The question considered here is which pressure gives Ta2S5 (Cmmm) a mean nearest-neighbour distance of 2.342 Å, to within 0.001 Å. It is answered with PET-OMAD-S calculations carried out in UPET 0.3.1. The set of settings at which calculations were possible is limited to 0, 1.5, 3 and 4.5 GPa.

The search begins at 0 GPa, where the value obtained is 2.363 Å. The search has so far produced a value that is too high. As pressure usually brings the atoms closer together, the next run is made at 3 GPa, which returns 2.342 Å. This value meets the target of 2.342 Å within the tolerance, so no further runs are required.